I look for the biaxial strain in the (10-10) plane at which the minimum direct gap of Ga2O3 (R-3c) comes to 3.065 eV, within 0.009 eV, using PBEsol in the unnamed plane-wave code. Only the settings -3.6, -2.4, -1.2 and 0 % can be calculated here.

Starting at -3.6 %, I get 3.134 eV. At the extreme setting used first, the computed value is too high. The remaining settings lie on a single side, and -2.4 % is taken next. It gives 3.131 eV.

I move further in the same direction to 0 %, since the last step was not enough. This gives 2.953 eV. A straight line through the last two runs reaches the target at about -1.5 %. The nearest available setting is -1.2 %, which gives 3.068 eV. That is close enough to the target of 3.065 eV, and the search ends here.